**Picking one of the crystals that contain carbon by its density of states at the Fermi level**

We look for a crystal with a density of states at the Fermi level of 0.58 states/eV per atom, within 0.02 states/eV per atom. There are 13 crystals that contain carbon to choose from. Each candidate is calculated on its own, with PBE in Quantum ESPRESSO 7.5.

Earlier calculations provide one more number per candidate, the mean nearest-neighbour distance. See the table.

| candidate | structure | mean nearest-neighbour distance (Å) |
|---|---|---|
| ZrSiGeC | R3m | 2.1021 |
| TaC | rock salt | 2.2379 |
| VC | rock salt | 2.0783 |
| Zr5CN4 | I4/m | 2.2957 |
| ZrC | rock salt | 2.3536 |
| SiC | WC type | 2.0931 |
| SiGePbC | R3m | 2.1331 |
| TaMoCN | P3m1 | 2.1987 |
| Zr2HfCN2 | P3m1 | 2.2923 |
| NbC | rock salt | 2.2412 |
| Ti5CN4 | I4/m | 2.1134 |
| Sc2Cd2P2C | P-6m2 | 2.4249 |
| NbSiGeC | R3m | 2.0673 |

Earlier results for crystals that contain carbon show a pattern. Those with a larger mean nearest-neighbour distance mostly have a lower density of states at the Fermi level. This guides our choice.

The first candidate is SiC. The calculation gives 0.28 states/eV per atom. This falls short. We try NbSiGeC, with a smaller mean nearest-neighbour distance of 2.0673 Å. It gives 0.58 states/eV per atom. The search ends here, after two runs. This is the crystal we looked for.